Finding the share of Pb replaced by Sn that gives Pb3SeS2 (I4/mmm) a chosen volume per atom

The question here is at which share of Pb replaced by Sn the volume per atom of Pb3SeS2 (I4/mmm) reaches 26.74 Å³, to within 0.10 Å³. We answer it with r2SCAN+rVV10 calculations in the unnamed code. Only a fixed set of settings is available for the runs, namely 0, 16.7, 66.7, 83.3 and 100 %.

To start, we try 100 %, which gives 25.02 Å³. With the starting setting at one extreme and its result too low, the remaining options all lay in one direction. Following that direction, 66.7 % was run next and gave 25.73 Å³. The last two runs define a straight line, and it meets the target at about 19 %. Since 16.7 % is the nearest setting we can use, we run there and find 26.77 Å³. That is close enough to the target of 26.74 Å³, and no further runs were needed. In total the search took three runs.